At which share of Se replaced by S does the band gap of ZnSe (zinc blende) reach 1.591 eV, within 0.050 eV? Calculations with AM05 in SIESTA can answer this. Runs were possible at a fixed set of settings only. These were 0, 25, 50, 75 and 100 %.

The first run is at 50 %. It gives 1.747 eV. The result is above the target. We need a second point to learn the direction. At 0 %, we get 1.392 eV.

A linear estimate from the last two results points to about 28 %. We run the closest setting, 25 %, and get 1.568 eV. The value is within the tolerance. No further runs are needed.

The following table gathers the runs described above, in the order they were done.

```
share replaced (%)  band gap (eV)
50                          1.747
0                           1.392
25                          1.568
```